We search 14 crystals of space group Cm for one with a volume per atom of 14.9 Å³. A deviation of up to 0.6 Å³ is accepted. Each candidate is calculated in turn with PBE in VASP 6.6.1.

For every candidate, the mean atomic mass is known beforehand. The following table gives it.

<table>
<tr><th>candidate</th><th>mean atomic mass (u)</th></tr>
<tr><td>Cs5AgSe2S</td><td>106.9</td></tr>
<tr><td>Si5Ge3</td><td>44.8</td></tr>
<tr><td>Mg3Zn5O8</td><td>33.0</td></tr>
<tr><td>HfGeSn2O8</td><td>51.4</td></tr>
<tr><td>NbAlFe</td><td>58.6</td></tr>
<tr><td>Al2Ga3InSb4As2</td><td>84.6</td></tr>
<tr><td>Si6GeC5</td><td>25.1</td></tr>
<tr><td>Ge3Sn5C2</td><td>83.5</td></tr>
<tr><td>ZnBe3TeSe2S</td><td>51.3</td></tr>
<tr><td>Li3Mn14Ag</td><td>49.9</td></tr>
<tr><td>Si3Pb2C5</td><td>55.9</td></tr>
<tr><td>Al3BSb4</td><td>72.3</td></tr>
<tr><td>Mn2Al10Ga2Tc</td><td>41.1</td></tr>
<tr><td>Cu2AgTeS3Cl</td><td>61.8</td></tr>
</table>

Earlier results for crystals of space group Cm show a pattern. Those with a higher mean atomic mass mostly have a larger volume per atom. This guides our choice among them.

The first candidate is Li3Mn14Ag. Its volume per atom comes out at 12.7 Å³. The value is too low. We therefore choose a crystal with a higher mean atomic mass. That crystal is Si3Pb2C5, with 55.9 u. It gives 13.3 Å³. Drawing a straight line through the two latest results gives a mean atomic mass of about 71.9 u. The nearest candidate left is Al3BSb4, with a mean atomic mass of 72.3 u. Its result is 27.1 Å³. A straight line through the last two results puts the target at a mean atomic mass of about 57.8 u. Among the remaining candidates, NbAlFe comes nearest, at 58.6 u. It gives 14.5 Å³. This is within the tolerance of the target. This crystal is the one we were looking for.